This section describes a search for the biaxial strain in the (001) plane that brings the volume per atom of TiNb3CN3 (P4/mmm) to 10.222 Å³, within a tolerance of 0.030 Å³. All runs used PBEsol in VASP 6.6.1. Runs could be performed only at -2, -1, 0, +1 and +2 %.

Starting at 0 %, we obtain 10.358 Å³. Our value is too high. We know that stretching a crystal usually gives it more volume, so the next setting to try is -1 %, and it yields 10.207 Å³.

This value is close enough to the target of 10.222 Å³, and no further runs are needed. An interpolation between the runs places the exact target of 10.222 Å³ at about -0.90 %.